The question is which strain along [110] under uniaxial stress gives MnFeAs (P4/nmm) a maximum atomic spin moment of 3.16 μB, allowing 0.01 μB. It is settled by PBE calculations in GPAW 26.7.0. Of all possible settings, only -1.5, 0, +1.5 and +3 % are covered by calculations.

The first run, at +1.5 %, gives 3.20 μB. The result exceeds the target. To find the direction, a second run follows at 0 % and yields 3.16 μB. Here the result is close enough to 3.16 μB to fall within the tolerance, which ends the search.